The question here is at which pressure the lattice parameter b of ZnSnB4 (Pmmm) reaches 3.708 Å, within 0.010 Å, and we answer it with r2SCAN calculations in VASP. Keep in mind, though, that runs are possible at 0, 4, 8 and 16 GPa and nowhere in between.

Our opening run at 0 GPa yields 3.833 Å. The value so far is too high, and since pressure usually shortens the lattice parameters, the next setting to try is 4 GPa, which gives 3.770 Å.

The linear estimate from the last two runs is about 7.9 GPa. We take 8 GPa, as close as we can get, which gives 3.702 Å. This lands close enough to 3.708 Å, so we are done after three runs.